The question here is at which shear strain between [1-100] and [11-20] the mean nearest-neighbour distance of ZnS (P3m1) reaches 2.330 Å, within 0.001 Å, and we answer it with Stillinger-Weber calculations in LAMMPS. We're limited here, because the only settings available for a run are 0, +2.25, +4.5 and +6.75 %.

The first run is at 0 %, and it comes out at 2.341 Å. The first run lay at the limit of the available settings, and its value is too high. Of the settings left, +4.5 % is taken next. The result is 2.330 Å. That result is within the tolerance, and the search ends.